The question here is which pressure brings the maximum zone-centre phonon frequency without LO shift of TiRu (CsCl type) to 231.7 cm⁻¹, with a tolerance of 0.7 cm⁻¹. The runs were done with PBEsol in Quantum ESPRESSO 7.5. Only the settings 0, 1.5, 3, 4.5 and 6 GPa are available for runs.

The first run, at 4.5 GPa, gives 239.6 cm⁻¹. The value is above the target. Since one run gives no direction, we try 3 GPa next, which gives 236.5 cm⁻¹. A straight line through the two latest results hits the target at about 0.7 GPa. The closest setting is 0 GPa, with a result of 229.7 cm⁻¹. A straight line through the last two runs reaches the target at about 0.9 GPa. The nearest available setting is 1.5 GPa, which gives 233.2 cm⁻¹. The search stops without a setting that hits 231.7 cm⁻¹ within the tolerance. The results for the neighbouring settings 0 GPa and 1.5 GPa bracket the target, and 1.5 GPa is the closer of the two, at 233.2 cm⁻¹. A linear estimate places the target at roughly 0.9 GPa.